Among 12 crystals of three elements, we seek a band gap of 7.731 eV, within 0.300 eV. Each trial is one HSE06@PBE calculation in GPAW. The geometries come from an earlier relaxation with another method, PBEsol.

For each candidate, the mean atomic mass is given:

```
candidate  structure  mean atomic mass (u)
K3AuGe4         Pmmn                    76
AlNO4           P2_1                    17
K2GeAs2         Ibam                    60
HfSn2O6        P-3m1                    57
YNbO4          P-4m2                    41
InAuS3          C2/c                    82
Al3InN4       Pmn2_1                    31
SnSiO4         P-4m2                    35
SrHfO3        I4/mcm                    63
ZnBe2N2        P-3m1                    22
KLi3F4         Pm-3m                    17
Ca4As2O       I4/mmm                    47
```

Use the trend found earlier for crystals of three elements: a higher mean atomic mass mostly means a smaller band gap.

1. Candidate 1 is SrHfO3, which gives 5.928 eV.
2. This is too low, so a crystal with a lower mean atomic mass comes next: Ca4As2O, with a mean atomic mass of 47 u. It gives 2.093 eV.
3. The value for Ca4As2O is further off than before, against the rule of thumb. Mean atomic mass is not all that matters, and the search continues. Since the value is too low, AlNO4 follows, its mean atomic mass being lower at 17 u. It yields 7.618 eV.

This is the crystal sought, found after three runs.